Screening of films with (11-20) faces for a target value of ionisation energy

The aim is to identify which of 10 films with (11-20) faces has an ionisation energy of 5.75 eV, within 0.10 eV. The ionisation energy is calculated for one candidate at a time with r2SCAN in GPAW 26.7.0.

The band gap of each candidate is known from earlier calculations and is listed below.

| candidate | crystal structure | film | band gap (eV) |
|---|---|---|---|
| In2SbAs(11-20) | P3m1 | 8.9 Å | 1.2 |
| KClO3(11-20) | R3m | 5.7 Å | 6.1 |
| RbAsF6(11-20) | R-3 | 11.4 Å | 6.5 |
| HgZnTe2(11-20) | R3m | 6.7 Å | 1.4 |
| CaBe2As2(11-20) | P-3m1 | 3.9 Å | 2.3 |
| K2PtC2(11-20) | P-3m1 | 10.2 Å | 0.8 |
| ZnCdTeSe(11-20) | R3m | 4.3 Å | 2.5 |
| Al2SbAs(11-20) | R3m | 8.4 Å | 1.2 |
| ZnHgSe2(11-20) | P3m1 | 4.1 Å | 2.3 |
| KBiS2(11-20) | R-3m | 10.2 Å | 1.4 |

Earlier results for films with (11-20) faces show that those with a larger band gap mostly have a higher ionisation energy. This is used to guide the choice of candidates.

A first calculation for K2PtC2(11-20) gave an ionisation energy of 2.27 eV.

As the last result is too low, KClO3(11-20), with a larger band gap (6.1 eV), was calculated next and gave 6.88 eV.

Since the value was above the target, ZnCdTeSe(11-20) was tried next, with a smaller band gap of 2.5 eV. The result was 5.81 eV.

This is within the tolerance of the target, so this crystal is the one sought, and the search was ended after three runs.